# Longitudinal speed of sound across crystals of four elements: looking for a match to the target

We looked for a crystal among 11 crystals of four elements whose longitudinal speed of sound is 6.6 km/s, within 0.2 km/s, calculating one candidate at a time using PET-OMAD-S in UPET.

For reference, here is the mean nearest-neighbour distance of every candidate, taken from previous calculations.

| candidate | structure | mean nearest-neighbour distance (Å) |
|---|---|---|
| Ga3In2AuBi6 | P3m1 | 2.77 |
| CsSnICl2 | P4/mmm | 3.05 |
| Al3Ga2AsP4 | R3m | 2.37 |
| Ba2Mg4Sb3As | Cm | 2.92 |
| CdRuBiP | R3m | 2.59 |
| AlGaBSb3 | Imm2 | 2.49 |
| Al3InBAs5 | R3m | 2.37 |
| YSc3AlN5 | Cm | 2.16 |
| Zn3Hg2SeS4 | Imm2 | 2.38 |
| TaNb4VN6 | Amm2 | 2.15 |
| YScIn2N4 | C2/m | 2.29 |

For crystals of four elements, previous calculations suggest a simple rule: where the mean nearest-neighbour distance is larger, the longitudinal speed of sound is mostly lower. The next candidate is picked accordingly. The first candidate is TaNb4VN6, whose longitudinal speed of sound comes out at 7.5 km/s. The result lies above the target. We therefore moved to a larger mean nearest-neighbour distance and tried YScIn2N4 (2.29 Å), which gives 6.5 km/s. This crystal is the one we were looking for, so the search stops here.